### Which strain along [010] under uniaxial stress gives Ge3Sn5 (Cm) the mean nearest-neighbour distance we want?

The task is to find the strain along [010] under uniaxial stress at which Ge3Sn5 (Cm) has a mean nearest-neighbour distance of 2.6438 Å, within 0.0007 Å. I use r2SCAN in VASP for the calculations. You can choose among 0, +1, +2 and +3 %, since these are the settings at which runs can be done.

My first run, at 0 %, gives 2.6349 Å. With the value too low, I look at what we know: stretching a crystal usually moves its atoms apart. This points me to +1 %, and that run gives 2.6395 Å. Drawing a straight line through the last two results, I expect the target near +1.9 %. I run the closest available setting, +2 %, and get 2.6443 Å. The result lies within the tolerance, so I am done after three runs.